### Search for the pressure that gives CrFe4SiB2 (I4/mcm) a target maximum atomic spin moment

At which pressure does the maximum atomic spin moment of CrFe4SiB2 (I4/mcm) come to 1.45 μB, within 0.01 μB? Calculations with PBE, run in SIESTA 5.4.2, are used to answer this. Structures were relaxed beforehand with PBEsol, not with the method used here. The available settings are limited to 0, 2.5, 5 and 10 GPa.

At 0 GPa, the first result is 1.49 μB.

An extreme setting was used first and produced a result above the target. Only one side of the range is left to search. 2.5 GPa gave 1.45 μB. With this, the target of 1.45 μB is matched within the tolerance. The search ends here.